The task is to find which of 11 crystals that contain niobium has a minimum direct gap of 4.626 eV, give or take 0.100 eV. Each candidate is calculated in turn with GLLB-SC, using GPAW. The atomic positions and cell shapes come from an earlier relaxation with PBE, a different method from the one used for the values themselves.

Each candidate comes with a known mean atomic mass, as listed here.

```
candidate   structure  mean atomic mass (u)
Y2TaNbO8         Immm                  48.3
Nb2O5            Pmm2                  38.0
NaNbO3            R3c                  32.8
LiNbO3           C2/m                  29.6
NbTl3Se4        I-43m                 127.7
ScNbO4          P-4m2                  33.6
NaLiTaNbO6         R3                  40.0
TaNbO5           I4mm                  50.6
LiNbO3            R3c                  29.6
K6TaNbSe16         C2                  73.8
NaLiNb2O6          R3                  31.2
```

Among crystals that contain niobium, a higher mean atomic mass has mostly gone together with a smaller minimum direct gap in earlier results, and the search makes use of this. We start with NbTl3Se4. Its minimum direct gap is 3.365 eV. Too low, so we move to a lower mean atomic mass. The choice is TaNbO5, whose mean atomic mass is 50.6 u, and its result is 3.308 eV. Contrary to what the mean atomic mass suggested, TaNbO5 takes the result further from the target. The rule of thumb has its limits, and we carry on. Since the value falls short, the search moves to LiNbO3 (C2/m), whose mean atomic mass of 29.6 u is lower. It gives 6.189 eV. Following a straight line through the latest pair of results gives a mean atomic mass of about 41.0 u. At 40.0 u, NaLiTaNbO6 is the closest candidate left, and it gives 5.644 eV. A linear estimate from the two latest results suggests a mean atomic mass of roughly 59.4 u. Among those not yet tried, Y2TaNbO8 is nearest, with 48.3 u. Its result is 4.694 eV. This result is within the tolerance, and so this crystal is the answer to the search.